## Pressure as a control on the density of Sr2MgWO6 (I4/m)

At which pressure would the density of Sr2MgWO6 (I4/m) come to 6.456 g/cm³, within 0.040 g/cm³? We answered this with PBE runs in VASP 6.6.1. The search was limited to the settings for which runs were possible, namely 0, 5, 10 and 20 GPa.

The search began at 0 GPa, with a result of 6.245 g/cm³. The value was too low. Since pressure raises the density, the next run used 10 GPa, which gave 6.671 g/cm³. A straight line through the last two runs reached the target at about 5.0 GPa. The nearest available setting was 5 GPa, which gave 6.470 g/cm³. The value was within the tolerance, which ended the search.